Which of these 11 crystals of three elements reaches a volume per atom of 15.060 Å³, within 0.700 Å³? Candidates are calculated singly with PBE in Quantum ESPRESSO 7.5. The mean atomic mass of each candidate is already known:

| candidate | mean atomic mass (u) |
|---|---|
| ZrHf2O6 (P-3m1) | 60.5 |
| RuMoN2 (P-3m1) | 56.3 |
| ScBN2 (Pna2_1) | 20.9 |
| SrHfSb6 (Cm) | 124.6 |
| MnIn2O4 (spinel) | 49.8 |
| AlNi4Si (P-6m2) | 48.3 |
| CrMoN2 (R-3m) | 44.0 |
| ZrCoAs (half-Heusler) | 75.0 |
| Cd2SO4 (P2/c) | 45.8 |
| CdHg5S6 (Pm) | 109.0 |
| VCoSn (half-Heusler) | 76.2 |

For crystals of three elements, earlier results show that those with a higher mean atomic mass mostly have a larger volume per atom, so the choice follows mean atomic mass. The search begins with CrMoN2, giving 9.563 Å³. The result is below the target, so we move to a higher mean atomic mass and take ZrCoAs, at 75.0 u. Result: 16.597 Å³. Linear estimate from the last two results: a mean atomic mass of about 68.2 u. The closest remaining candidate is ZrHf2O6, at 60.5 u. It gives 10.990 Å³. After three runs, the search for 15.060 Å³ stops without a match. The results and the search rule require a mean atomic mass between 60.5 u and 75.0 u, and none of the remaining candidates lies in that interval. The nearest value found was 16.597 Å³, for ZrCoAs.